**Selecting crystals that contain calcium by their formation energy**

We sought the crystal among 8 crystals that contain calcium whose formation energy is -0.48 eV/atom, within 0.08 eV/atom. The formation energy was calculated for one candidate at a time with PBEsol in VASP. Earlier calculations provide the volume per atom for every candidate. These values are given in the following table.

| candidate | volume per atom (Å³) |
|---|---|
| Ca2RuSnO6 (I4/m) | 12.0 |
| CaTaTe3 (P6_3/mmc) | 29.1 |
| Ca2HfPbO6 (P4/mmm) | 14.0 |
| CaPd (CsCl type) | 20.9 |
| CaPbBi2 (P4/mmm) | 29.5 |
| Ca2ZrHfO6 (P4/mmm) | 13.6 |
| CaYPS (P4/mmm) | 22.2 |
| CaSnN2 (R-3m) | 18.8 |

The search is guided by a trend seen in earlier results for crystals that contain calcium. In these, a larger volume per atom is mostly accompanied by a higher formation energy.

We started with Ca2RuSnO6, which gave -2.05 eV/atom. With the result below the target, we turned to CaPd, whose volume per atom of 20.9 Å³ is larger. It yielded -0.61 eV/atom. From the last two results, a linear estimate puts the target at a volume per atom of roughly 21.7 Å³. Among those left, CaYPS is nearest with 22.2 Å³. It yielded -1.89 eV/atom. CaYPS did not follow the rule of thumb, since its result lay further from the target. The volume per atom is thus only a partial guide. To raise the result, the next candidate needed a larger volume per atom. CaPbBi2, with 29.5 Å³, gave -0.43 eV/atom. It is therefore the crystal that was looked for. The search required four runs.